## Search over share of Cd replaced by Hg for a prescribed maximum zone-centre vibration frequency of Cd5Te4Se (I-4)

To identify the share of Cd replaced by Hg giving a maximum zone-centre vibration frequency of 227 cm⁻¹ (tolerance 1 cm⁻¹) for Cd5Te4Se (I-4), we performed Stillinger-Weber calculations in LAMMPS 22 Jul 2025 at several settings. Runs are available at 20, 60, 80 and 100 % and at no other settings.

Starting at 60 %, we obtain 224 cm⁻¹. The value is too low. A further run at 80 % was needed to determine the direction of the trend, and gives 219 cm⁻¹. The last step went in the wrong direction, so the next run was made on the other side, at 20 %. It gives 227 cm⁻¹. As this falls within the tolerance, the search stops, having taken three runs in total.

All runs described above are summarised below, in the order in which they were performed.

| share replaced (%) | max. vibration at Γ (cm⁻¹) |
|---|---|
| 60 | 224 |
| 80 | 219 |
| 20 | 227 |